We wish to know the biaxial strain in its plane at which the mean nearest-neighbour distance of TaS2 (single layer) comes to 2.466 Å, give or take 0.001 Å. Calculations with PBEsol, carried out in Quantum ESPRESSO, will settle the question. The settings at which a run can be made are 0, +0.75, +1.5 and +3 %, and none besides.

At 0 % the calculation gives 2.457 Å.

As the current value is too low and stretching a crystal usually moves its atoms apart, the search moves to +1.5 %. This gives 2.466 Å.

We are within the tolerance, so the search is complete.